Here the search runs over 12 films with (11-20) faces: the aim is a surface energy of 0.97 J/m², within 0.08 J/m², and each candidate is calculated on its own with PET-OMAD-S in UPET.

Here are the candidates alongside their mean nearest-neighbour distance, as found in earlier calculations.

| candidate | crystal structure | film | mean nearest-neighbour distance (Å) |
|---|---|---|---|
| HfNiSi4(11-20) | R-3m | 7.3 Å | 2.3427 |
| HfTaN2(11-20) | P-6m2 | 9.0 Å | 2.1239 |
| ZrHfCN(11-20) | R3m | 4.9 Å | 2.2124 |
| LiO(11-20) | P6_3/mmc | 6.3 Å | 1.7179 |
| AlIn2AsP2(11-20) | P3m1 | 4.2 Å | 2.4236 |
| VSiC2(11-20) | R3m | 6.2 Å | 1.8431 |
| SrPtAs(11-20) | P6_3/mmc | 6.5 Å | 2.6580 |
| CaAl2SiPb(11-20) | P3m1 | 4.3 Å | 2.6398 |
| GeSnTeS(11-20) | R3m | 4.1 Å | 2.5659 |
| Nb2SbC(11-20) | P6_3/mmc | 8.3 Å | 2.3152 |
| BiSb(11-20) | R3m | 8.9 Å | 2.9773 |
| Al4CuPt(11-20) | R-3m | 6.2 Å | 2.4647 |

The choice is guided by what earlier results show for films with (11-20) faces: those with a larger mean nearest-neighbour distance mostly have a lower surface energy.

1. For ZrHfCN(11-20), the first crystal calculated, the surface energy is 3.46 J/m².
2. The last result is too high. Going to a larger mean nearest-neighbour distance means SrPtAs(11-20), with 2.6580 Å, and its result is 0.97 J/m².

This crystal is the one the search set out to find.